### Screening crystals of two elements for a target density

Search among 14 crystals of two elements for a density of 0.97 g/cm³, tolerance 0.20 g/cm³. Method: PBE in the unnamed code, one candidate per run. The table lists the known mean atomic mass of each candidate.

| candidate | mean atomic mass (u) |
|---|---|
| Ti6Ge (P-62m) | 51 |
| CsH (zinc blende) | 67 |
| GeSb2 (P6/mmm) | 105 |
| NaH2 (P-6m2) | 8 |
| HF (CsCl type) | 10 |
| Sb2S (P4/mmm) | 92 |
| Sn3Se (Fm-3m) | 109 |
| Be2Sb (I4/mmm) | 47 |
| Sc4As3 (R-3m) | 58 |
| CsI3 (Im-3m) | 128 |
| SnH5 (I4/mmm) | 21 |
| MgI2 (fluorite) | 93 |
| GaSb (rock salt) | 96 |
| CrGa3 (Fm-3m) | 65 |

In earlier results for crystals of two elements, mean atomic mass and density mostly rise together. A higher mean atomic mass points to a higher density. The next candidate is picked on that basis. We start with HF. Result: 2.68 g/cm³. Too high. Next is a crystal with a lower mean atomic mass: NaH2, at 8 u. It gives 1.06 g/cm³. This is the crystal that was looked for. The search ends after two runs.